The target is a lattice parameter b of 3.989 Å for SiGe15 (Pm), within 0.003 Å. To find the pressure that gives it, runs with PBEsol in GPAW 26.7.0 were made. Runs are restricted to 0, 1, 2 and 3 GPa, and no intermediate settings can be computed.

With the first setting, 0 GPa, the value is 4.009 Å. Because pressure usually shortens the lattice parameters, a value that is too high calls for a move toward 2 GPa. The run there gives 3.971 Å. According to a straight line through the last two runs, about 1.1 GPa should meet the target. The run at 1 GPa, the closest setting, gives 3.989 Å. With this, the search is complete after three runs.